**A target density among crystals of space group Amm2 that contain silver**

The search covers 12 crystals of space group Amm2 that contain silver. Target: a density of 8.369 g/cm³, within 0.200 g/cm³. Each candidate is calculated in turn, with r2SCAN in the unnamed plane-wave code.

The mean atomic mass of all candidates is already at hand:

```
candidate      mean atomic mass (u)
Ti2Al5Ag                       42.3
Al4Ag3                         61.6
Na12CuAgHg2O8                  40.7
Mg6AgSb                        46.9
Y3Mg3Ag2Au                     83.6
In3Ag5                        110.5
AgGaS2                         60.4
Ag5RhMo2                      104.3
Ag5PS4Cl2                      64.1
In4Ag3                        111.8
Ti3Ag5                         85.4
AlCd2AgTe4                    108.8
```

For crystals of space group Amm2 that contain silver, mean atomic mass and density tend to rise together. Earlier results show a higher mean atomic mass mostly paired with a higher density. This steers the choice.

The opening candidate, AgGaS2, yields 5.107 g/cm³.

Too low. Ag5RhMo2, with a higher mean atomic mass of 104.3 u, comes next. It yields 10.547 g/cm³.

Linear estimate for the mean atomic mass: about 86.7 u. Nearest remaining candidate: Ti3Ag5, at 85.4 u. Result: 8.271 g/cm³.

This is the crystal sought. The search ends after three runs.